### Adjusting the thickness of a film with (11-20) faces to obtain a target electron affinity for MgZnO2 (P3m1)

To locate the thickness of a film with (11-20) faces giving an electron affinity of 3.675 eV (within 0.010 eV) for MgZnO2 (P3m1), a series of PBE calculations was run in VASP. The grid of settings comprised 4.9, 6.6, 8.2 and 9.9 Å only.

The first run, at 4.9 Å, gave 3.480 eV. Since the result from the extreme setting used first was too low, all remaining candidates lay on one side of it. The run with 6.6 Å followed and yielded 3.575 eV. The target had not yet been reached, although the last step went the right way, so the next run was made at 9.9 Å, with the result 3.681 eV. This was within the tolerance, and the search ended.